### Reaching a wanted density in SiC (P3m1): a scan of the biaxial strain in the (11-20) plane

Using PBEsol in VASP, we search for the biaxial strain in the (11-20) plane that gives SiC (P3m1) a density of 3.191 g/cm³, within 0.008 g/cm³. The choice is limited to 0, +0.75, +1.5 and +2.25 %, because runs were possible only at these settings.

At 0 %, the first calculation gives 3.216 g/cm³. Up to this point the value was too high. It is known that stretching a crystal usually lowers its density, so the search moved to +0.75 % and obtained 3.176 g/cm³. The neighbouring settings 0 % and +0.75 % gave results on either side of 3.191 g/cm³, but neither came within the tolerance. The closer of the two was +0.75 %, with 3.176 g/cm³. A straight line between the two results reaches 3.191 g/cm³ at about +0.47 %.